Runs with PET-OMat-S in UPET 0.3.1 are used to pin down the pressure at which the change in volume per atom of KNaFeF4 (I4mm) equals -5.77 %, to within 0.60 %. The set-up allows 3, 6, 9 and 12 GPa only, so any answer has to come from one of these.

We begin at 6 GPa, which gives -10.40 %.

The result falls short of the target, but one run alone says nothing about the direction, so 12 GPa is tried next and gives -18.47 %.

The last two runs, joined by a straight line, point to roughly 2.6 GPa. Running at 3 GPa, the nearest available, gives -5.76 %.

That is near enough to -5.77 %. Search finished after three runs.